The question is which biaxial strain in the (001) plane gives CrFeNi2 (Pmmm) a strain normal to the plane of 0.8 %, with a tolerance of 0.2 %. MEAM calculations in LAMMPS settle it. The available settings are -1.6, -0.8, +0.8 and +1.6 %. No other setting can be run.

At -1.6 %, the first calculation gives 1.7 %. It is known that a crystal that is stretched in a plane usually gets thinner across it. Because the current value is too high, the next run used +0.8 % and obtained -0.7 %. Drawing a straight line through the last two results puts the target near -0.70 %. The run at -0.8 %, the nearest setting, gives 0.8 %. That result is within the tolerance, and the search stops after three runs.